For Al2Ga3InN6 (P3m1), the biaxial strain in the (0001) plane is sought that yields a density of 5.27 g/cm³, with a tolerance of 0.02 g/cm³. Answers are obtained from PET-MAD-S 1.6 calculations carried out with UPET 0.3.1. In the present work, only the settings -2.4, -1.2, 0, +1.2 and +2.4 % were accessible to calculation.

A first calculation is made at 0 %, giving 5.45 g/cm³.

The value obtained so far is too high. Since stretching a crystal usually lowers its density, the next run used +2.4 %, which gave 5.27 g/cm³.

The result agrees with the target of 5.27 g/cm³ within the tolerance, which concludes the search.